# Setting the volume per atom of Pb4SeS3 (R-3m) by means of pressure

At which pressure does the volume per atom of Pb4SeS3 (R-3m) come to 26.34 Å³, within 0.10 Å³? The search answers this with PBE calculations in VASP. Calculations are available only at 0, 1.5, 3 and 6 GPa.

The starting point is 0 GPa. There the value is 27.81 Å³.

A result that is too high calls for a change of setting. The change is chosen because pressure lowers the volume per atom. 3 GPa is taken next. It yields 26.39 Å³. The target of 26.34 Å³ is reached within the tolerance. The search ends after two runs.